# Screening of crystals that contain calcium by maximum zone-centre phonon frequency without LO shift

Calculations with PBE in SIESTA 5.4.2 were made, one candidate at a time, to find which of 11 crystals that contain calcium had a maximum zone-centre phonon frequency without LO shift of 477.96 cm⁻¹ within 50.00 cm⁻¹. The table below lists the known mean atomic mass of each candidate.

| candidate | mean atomic mass (u) |
|---|---|
| CaMnSb2 (I4/mmm) | 85 |
| Ca3Cd (Fm-3m) | 58 |
| CaZrO3 (P4mm) | 36 |
| Ca3Mg (Fm-3m) | 36 |
| Ca2Sn (antifluorite) | 66 |
| Ca4Li2CdHg (R-3m) | 61 |
| CaFeH3 (cubic perovskite) | 20 |
| CaSnBi2O6 (R-3) | 67 |
| SrCaO2 (R-3m) | 40 |
| Ca2FeH6 (Fm-3m) | 16 |
| SrCaF4 (R-3m) | 34 |

For crystals that contain calcium, a higher mean atomic mass had mostly gone with a lower maximum zone-centre phonon frequency without LO shift in earlier results, and this was used to decide which candidate to try. First, Ca3Cd was calculated: 185.12 cm⁻¹. This was too low, so a crystal with a lower mean atomic mass came next: SrCaO2, whose mean atomic mass was 40 u. It gave 443.89 cm⁻¹. Its result matched 477.96 cm⁻¹ within the tolerance, which made it the crystal looked for.